**Which of the crystals that contain tantalum reaches the wanted maximum zone-centre phonon frequency without LO shift?**

This page follows a search among 8 crystals that contain tantalum for a maximum zone-centre phonon frequency without LO shift of 1026 cm⁻¹, within 8 cm⁻¹. Each candidate gets its own r2SCAN calculation in the unnamed code. Previous calculations supply the mean nearest-neighbour distance for all candidates. We list them here.

| candidate | mean nearest-neighbour distance (Å) |
|---|---|
| TaMo (CsCl type) | 2.7844 |
| K2TaNbO6 (Cm) | 2.0889 |
| Ta2O5 (Pbam) | 1.8571 |
| LiTaO3 (R3c) | 1.9358 |
| TaSiC2 (P-4m2) | 1.9682 |
| Ta2O5 (Cmmm) | 1.9329 |
| K2TaNbO6 (P4/mmm) | 2.1607 |
| K2TaNbO6 (Fm-3m) | 2.1611 |

The choice of candidates follows earlier results for crystals that contain tantalum, in which those with a larger mean nearest-neighbour distance mostly show a lower maximum zone-centre phonon frequency without LO shift.

The first candidate is TaSiC2, and its maximum zone-centre phonon frequency without LO shift comes out as 728 cm⁻¹. The result is too low. Next comes Ta2O5 (Pbam), whose mean nearest-neighbour distance is smaller at 1.8571 Å, and it yields 1022 cm⁻¹. So this crystal is the one we look for, found after two runs.